**Solution sheet: transverse speed of sound of crystals of four elements**

We look for a crystal with a transverse speed of sound of 1.990 km/s, allowing 0.100 km/s. There are 11 candidates, all crystals of four elements. The calculations use r2SCAN in the unnamed plane-wave code, one candidate at a time.

The table below gives the volume per atom for each candidate. The values come from earlier calculations.

| candidate | volume per atom (Å³) |
|---|---|
| ZnAg2SnS4 (Pmn2_1) | 23.0 |
| VMoSi2Ge2 (Aem2) | 13.9 |
| CsLiWO4 (F-43m) | 21.5 |
| ZrHfSiB (P4/mmm) | 16.9 |
| Hf2VCN2 (P3m1) | 10.9 |
| V2WCN2 (P3m1) | 9.2 |
| FeCoNi4Pt3 (Cm) | 12.5 |
| AlB2SbAs2 (P3m1) | 18.3 |
| Ti2NbCN2 (I4/mmm) | 10.1 |
| Al5Ga3Sb4As4 (Cm) | 26.6 |
| Ta2NbVC2 (P3m1) | 13.2 |

Earlier results for crystals of four elements show that a larger volume per atom mostly goes with a lower transverse speed of sound. We use this to choose.

1. The first candidate is V2WCN2. Its transverse speed of sound comes out as 5.223 km/s.
2. Above the target. The next candidate, ZnAg2SnS4, has a larger volume per atom of 23.0 Å³. It gives 1.923 km/s.

Result: ZnAg2SnS4, with 1.923 km/s. This is close enough to 1.990 km/s. In total, two runs were made.